**Density of NaBr (rock salt) as a function of pressure**

Question: at which pressure does the density of NaBr (rock salt) reach 3.636 g/cm³, within 0.030 g/cm³? Calculations with PBEsol in GPAW answer it. The set of possible settings is fixed. It consists of 0, 1.5, 3 and 6 GPa.

A first calculation at 6 GPa yields 3.928 g/cm³. Because pressure raises the density and the current value is too high, the next setting to try is 3 GPa. This yields 3.652 g/cm³. That meets the tolerance, and the search stops after two runs.